**Finding the pressure that gives Co3IrSi3Ge (R3) a desired mean nearest-neighbour distance**

Calculations with PBE in VASP are used to determine the pressure at which Co3IrSi3Ge (R3) reaches a mean nearest-neighbour distance of 2.346 Å, allowing a deviation of 0.001 Å. Calculations are available only at 0, 2.5, 5 and 7.5 GPa, so the answer can be given only in terms of these settings.

The search begins at 0 GPa, where the calculation yields 2.360 Å.

The present value is too high. Given that pressure usually brings the atoms closer together, the appropriate step is towards 2.5 GPa, and the run at that setting returned 2.356 Å.

The last two runs, joined by a straight line, suggest that the target lies at about 8.7 GPa. The next run therefore uses 7.5 GPa, the nearest setting available, and gives 2.346 Å.

The result is thus within the tolerance, which concludes the search after three runs.